# The minimum direct gap of crystals with the wurtzite structure and a search for a set value

We look for a crystal among 12 crystals with the wurtzite structure with a minimum direct gap of 2.7 eV. A result within 0.1 eV counts. Each candidate is calculated on its own with RPBE in GPAW. The following table lists the mean atomic mass of the candidates, which is already known.

```
candidate  mean atomic mass (u)
InP                          73
CdTe                        120
ZnSe                         72
BeTe                         68
SiGe                         50
ZnS                          49
AlSb                         74
ZnTe                         96
SiC                          20
AlAs                         51
BP                           21
AlP                          29
```

For crystals with the wurtzite structure, earlier results show that the mean atomic mass and the minimum direct gap mostly move in opposite ways. So a higher mean atomic mass points to a smaller minimum direct gap. I chose candidates with this in mind.

Our first candidate is AlSb, with a calculated minimum direct gap of 1.0 eV. The value is too low, so the next crystal needs a lower mean atomic mass. We try AlP (29 u) and get 2.4 eV. The result is below the target. The next candidate should have a lower mean atomic mass. We choose BP, at 21 u. It gives 2.7 eV. The value is close enough to 2.7 eV. This crystal is the answer.